Using r2SCAN in the unnamed code, we search for the share of Si replaced by Ge at which the lattice parameter b of TiTaSi4 (Amm2) equals 3.5414 Å within 0.0020 Å. At present, runs can be done only at 0, 5, 12.5 and 25 %.

The first run, at 12.5 %, gives 3.5517 Å.

Too high. One point gives no direction, so the second run is at 5 %, giving 3.5404 Å. The target, 3.5414 Å, is met within tolerance. Search complete.